The task is to find the pressure at which the band gap of Y2ScInN4 (R3m) reaches 0.748 eV, within 0.004 eV. Calculations with PBEsol in VASP 6.6.1 answer it. The search is limited to 0, 4, 8 and 16 GPa. Runs cannot be made at any other setting.

A first calculation at 16 GPa gives 0.682 eV. No setting lies past the one used first. That first value was too low. The search can therefore move in one direction only. It moves to 4 GPa, which gives 0.748 eV. The run at 4 GPa gives 0.748 eV. That meets the target of 0.748 eV. The search took two runs.